Target: a density of states near the Fermi level of 1.603 states/eV per atom for Ti (P6/mmm), with a tolerance of 0.040 states/eV per atom. We vary the thickness of a film with (11-20) faces and calculate each case with PBE in VASP 6.6.1. Only 4.6, 6.9, 9.1 and 11.4 Å are possible settings for a run here.

Run one, at 4.6 Å: 2.306 states/eV per atom. The first run used an end of the available range and gave a value above the target. Only settings on one side remain, so 6.9 Å is run next. It gives 2.018 states/eV per atom. That step went the right way but not far enough, so we go on to 9.1 Å. It gives 1.600 states/eV per atom. The result matches 1.603 states/eV per atom within the tolerance, which ends the search after three runs.